Our aim is to find the thickness of a film with (10-10) faces at which GaAs (wurtzite) has an ionisation energy of 5.212 eV, within 0.010 eV. To this end we carry out a series of HSE06@PBE calculations in GPAW 26.7.0. The crystal structures used here had been relaxed beforehand with PBEsol. The calculations, however, can be carried out only at 3.5, 6.9, 10.4 and 13.9 Å, so any answer has to come from among these settings.

At 10.4 Å, the first calculation gives a value of 5.247 eV.

That lies above the target. With only one run we do not yet know which way to move, so we add a run at 3.5 Å, which yields 5.660 eV.

Having gone the wrong way with the last step, we now run at 13.9 Å, on the other side, and obtain 5.215 eV.

That falls within the tolerance, so no further runs are needed, and the search is complete after three runs.